The question here is which of 12 crystals of four elements has a band gap of 2.91 eV, to within 0.10 eV. We calculate the band gap for one candidate at a time with HISS in the unnamed plane-wave code.

We already have the mean atomic mass for all the candidates. It is given in the table below.

| candidate | structure | mean atomic mass (u) |
|---|---|---|
| KNaMnCl6 | P312 | 37 |
| HfVSn2O8 | Immm | 50 |
| In2Ag2TeSe3 | C2 | 101 |
| NiAuPd4Sn2 | Pmmm | 115 |
| Ca6SiGeO2 | P4/mmm | 37 |
| TiMnIrGe | F-43m | 92 |
| Mg2ZnNiO4 | Pm | 30 |
| NiCuPd4Sn2 | Pmmm | 98 |
| Y2TaN3O | Immm | 60 |
| NiCuAu2Sn4 | C2/m | 124 |
| Ga2Cu2Se3S | C2 | 67 |
| TiNbSi3Ge | C2 | 50 |

Previous results for crystals of four elements point to a trend: a higher mean atomic mass mostly comes with a smaller band gap. The search follows this trend.

The first candidate is NiCuPd4Sn2, and its band gap comes out as 0.00 eV. This is below the target, so we move to a crystal with a lower mean atomic mass, namely Mg2ZnNiO4 (30 u), which gives 3.35 eV. Too high, then, so we look for a higher mean atomic mass and pick KNaMnCl6 (37 u). The result is 2.86 eV. This crystal is the one sought, which ends the search after three runs.